A wanted strain normal to the plane for CsPbF3 (cubic perovskite) by adjusting the biaxial strain in the (001) plane

At which biaxial strain in the (001) plane does the strain normal to the plane of CsPbF3 (cubic perovskite) reach −0.550 %, within 0.060 %? Runs with PBEsol in GPAW 26.7.0 answer this. Runs are restricted to -1.5, -0.75, +0.75 and +1.5 %, and the search is confined to these settings.

The search begins at −0.75 %, with a result of 0.340 %. It is known that a crystal that is stretched in a plane usually gets thinner across it. Because the current value is too high, the next run used +1.5 % and obtained −0.512 %. That result is within the tolerance, and the search stops after two runs.